**Search among bismuth-doped crystals for a target change in volume per atom**

We set out to find which of 14 bismuth-doped crystals has a change in volume per atom of 3.8 %, within 0.1 %, calculating the change in volume per atom with MACE-MPA-0 in MACE for one candidate at a time. For each of the candidates, the distance to the site's neighbours is available from previous calculations, as shown below.

| candidate | crystal structure | defect | mean distance to neighbours (Å) |
|---|---|---|---|
| AuPdSn8 | C222 | Bi-doped, cell of 30 atoms | 3.08 |
| Si3PbC4 | P3m1 | Bi-doped, cell of 32 atoms | 2.23 |
| Sr2ZnN2 | I4/mmm | Bi-doped, cell of 25 atoms | 2.80 |
| Mg2InSbN4 | Pmn2_1 | Bi-doped, cell of 32 atoms | 2.35 |
| Zn2SeS | P-4m2 | Bi-doped, −0.8% biaxial strain in the (001) plane, cell of 32 atoms | 2.60 |
| Ti2Si3Ge | P2 | Bi-doped, cell of 36 atoms | 2.81 |
| SiGe3O8 | Cmmm | Bi-doped, cell of 24 atoms | 2.11 |
| CdHgTeS | Pmm2 | Bi-doped, cell of 32 atoms | 2.91 |
| Ti2CdNiO6 | R3 | Bi-doped, cell of 40 atoms | 2.35 |
| SiGe3 | P-4m2 | Bi-doped, cell of 32 atoms | 2.69 |
| GaN | wurtzite | Bi-doped, cell of 36 atoms | 2.25 |
| HfTiBN | R3m | Bi-doped, cell of 28 atoms | 2.48 |
| Sn2TeS3 | R-3m | Bi-doped, cell of 24 atoms | 3.04 |
| SnGeSiC | R3m | Bi-doped, cell of 28 atoms | 2.45 |

Since earlier work on bismuth-doped crystals found that a larger distance to the site's neighbours usually accompanies a smaller change in volume per atom, the candidates were chosen with this in mind. The first candidate was Bi-doped Sn2TeS3, whose change in volume per atom came out as 0.1 %. That was lower than wanted, so the search continued with Bi-doped SnGeSiC, which has a smaller distance to the site's neighbours at 2.45 Å. Its result was 1.2 %. Since the value lay below the target, the next candidate was Bi-doped Si3PbC4, which has a smaller distance to the site's neighbours of 2.23 Å, and its calculation returned 3.8 %. That matches the target of 3.8 %, and the search was complete.